Dependence of the volume per atom of Al2In2PN3 (Pmm2) on biaxial strain in the (001) plane

Calculations with PBEsol in VASP 6.6.1 locate the biaxial strain in the (001) plane that brings the volume per atom of Al2In2PN3 (Pmm2) to 15.031 Å³, within 0.009 Å³. Results are available solely for 0, +0.75, +1.5 and +2.25 %.

A first calculation at 0 % yields 14.848 Å³. The result is too low, and because stretching a crystal usually gives it more volume, the correction points toward +0.75 %. The run there gives 14.918 Å³. By a straight line through the two latest runs, the target lies at about +1.96 %, so +2.25 % is next, giving 15.035 Å³. As this lies within the tolerance, no further runs are needed. The search took three runs.